# Matching a target mean nearest-neighbour distance among crystals that contain yttrium

The aim is to find, among 11 crystals that contain yttrium, one with a mean nearest-neighbour distance of 1.92 Å, give or take 0.05 Å. Candidates are calculated one by one with PBEsol in VASP. For every candidate, the mean atomic mass is known in advance, as the table shows.

```
candidate          structure  mean atomic mass (u)
LuYO3       cubic perovskite                    62
Y2Al3GaN6                 P1                    34
LaYSe2                P4/mmm                    96
La3YAl4O12             Im-3m                    40
LaYBe2O5                  Cc                    36
YSn3              Cu3Au type                   111
Rb3Y2P3                 R-3m                    66
Y3ZnTl2                P-3m1                   123
YScAg2H8                 I-4                    30
Y3Zn2Ag               P4/mmm                    84
YInAu2               Heusler                   149
```

For crystals that contain yttrium, earlier data suggest the mean atomic mass and the mean nearest-neighbour distance mostly rise together: a higher mean atomic mass usually means a larger mean nearest-neighbour distance. This steers the search.

Candidate one is YSn3, and it gives 3.28 Å. The result is above the target. Moving to a lower mean atomic mass, we try YScAg2H8 (30 u), which gives 1.88 Å. This crystal fits the target, and the search ends here.